### Selecting from crystals of space group Pmn2_1 that contain iodine by band gap

Among 10 crystals of space group Pmn2_1 that contain iodine, we seek one whose band gap is 1.127 eV, to within 0.030 eV. Runs in VASP with PBE+D3(BJ) give the band gap candidate by candidate.

From earlier calculations, the candidates have the following formation energies:

```
candidate  formation energy (eV/atom)
As2SeSI2                      -0.3365
Sb2SeSI2                      -0.5073
Bi2IClO2                      -1.1697
BiSbS2I2                      -0.5912
BiSbSe2I2                     -0.5292
Bi2PICl2                      -0.5863
Bi2Se2ICl                     -0.6358
Sb2TeSI2                      -0.4409
Sb2S2IBr                      -0.5803
Bi2S2ICl                      -0.7061
```

Among crystals of space group Pmn2_1 that contain iodine, earlier results show that a higher formation energy mostly goes with a smaller band gap. This guides the choice.

For Sb2SeSI2, the first candidate, the calculation gives 1.426 eV. Since the value is too high, we choose As2SeSI2, whose formation energy is higher at -0.3365 eV/atom. Its result is 1.109 eV. This crystal meets the target of 1.127 eV. The search ends after two runs.